Which strain along [100] under uniaxial stress brings the mean nearest-neighbour distance of Pb6TeSe2S3 (P2/m) to 3.002 Å, within 0.001 Å? PBEsol calculations in Quantum ESPRESSO give the answer. The only available settings are -3, -2, -1 and 0 %.

The first run, at -3 %, gives 2.989 Å. Because stretching a crystal usually moves its atoms apart, a value that is too low points to -2 % as the next setting. It gives 2.997 Å. From the last two runs, a straight line points to about -1.4 %. Running at the nearest setting, -1 %, gives 3.003 Å. This meets the target of 3.002 Å within tolerance, and no further runs are needed.